B2O3 (P3_121): the strain along [0001] under uniaxial stress is sought at which the band gap equals 6.35 eV within 0.01 eV. Runs use WC in Quantum ESPRESSO 7.5. Structures: relaxed with r2SCAN prior to these calculations. Runs are available only at -3, -1.5, 0, +1.5 and +3 %.

Run 1 at 0 % yields 6.38 eV. The result exceeds the target, but one point does not fix the direction. Second run at +3 %: 6.32 eV. From a straight line through the two latest results, the target is expected near +1.5 %. At +1.5 %, the nearest setting available, the result is 6.35 eV. The result lies within tolerance. Total: three runs.

The following table lists each of the runs above in the order in which they were carried out.

```
strain (%),band gap (eV)
0,6.38
3,6.32
1.5,6.35
```